Picking one of the crystals that contain iridium by its formation energy

The search covers 14 crystals that contain iridium, looking for a formation energy of −0.947 eV/atom within 0.040 eV/atom. I calculated the formation energy for one candidate at a time, with r2SCAN in the unnamed plane-wave code.

The mean atomic mass of every candidate was known beforehand. Here it is:

| candidate | mean atomic mass (u) |
|---|---|
| Ti5Ir3 (P4/mmm) | 102.0 |
| Ir2Sb (antifluorite) | 168.7 |
| IrRu2 (Immm) | 131.5 |
| NiIrSi (half-Heusler) | 93.0 |
| CuPtIrRu (P3m1) | 138.0 |
| TiAlIrW (F-43m) | 112.7 |
| IrO2 (rutile) | 74.7 |
| Pt6RhIr (P-6m2) | 183.2 |
| Al2CuIr (Heusler) | 77.4 |
| CuIrW2 (Pmm2) | 155.9 |
| LaCdIr (P-62m) | 147.8 |
| CoIrGe2 (P2_1) | 99.1 |
| NbCu2Ir (P4/mmm) | 103.1 |
| MnCoIrSi (F-43m) | 83.5 |

Among crystals that contain iridium, a higher mean atomic mass has mostly gone with a higher formation energy in earlier results. I used that to guide the choice.

For the first run I took Al2CuIr, and the result is −0.637 eV/atom. This is more than the target, which points toward a lower mean atomic mass. IrO2, with 74.7 u, gives −0.948 eV/atom. This crystal is the answer, since its result is within the tolerance of the target.